Which pressure puts the volume per atom of CoRuSi4 (P4/mmm) where we want it

The question is at which pressure the volume per atom of CoRuSi4 (P4/mmm) reaches 13.31 Å³, within 0.05 Å³. I answered it with PBE calculations in Quantum ESPRESSO. The choice is limited to 0, 4, 8, 12 and 16 GPa, so any answer has to be one of those.

The first run, at 4 GPa, gives 13.60 Å³.

At this point the result is too high. The physics helps here: pressure lowers the volume per atom. So 12 GPa is the sensible next step, and it returns 13.10 Å³.

The linear estimate through the last two runs is about 8.6 GPa. Running the nearest setting, 8 GPa, gives 13.34 Å³.

The result is within the tolerance around the target, which ends the search after three runs.